# Finding the biaxial strain in the (0001) plane that gives Al2SbP (R3m) a set band gap

VASP calculations with TASK guide the search. The target is a band gap of 1.593 eV for Al2SbP (R3m), within 0.020 eV. We vary the biaxial strain in the (0001) plane. All structures are first relaxed with r2SCAN. Only then do we compute the values. Our data set gives results at -1.2, 0, +1.2 and +2.4 % only.

We start at 0 %. The result is 1.355 eV. Too low. To find the direction we need a second point. At −1.2 % the result is 1.169 eV. We draw a straight line through the last two results. It hits the target near +1.5 %. We run at +1.2 %, the closest setting, and get 1.505 eV. The last step goes the right way but not far enough. We move on to +2.4 %. It gives 1.593 eV. This lies within the tolerance of the target, so the search ends.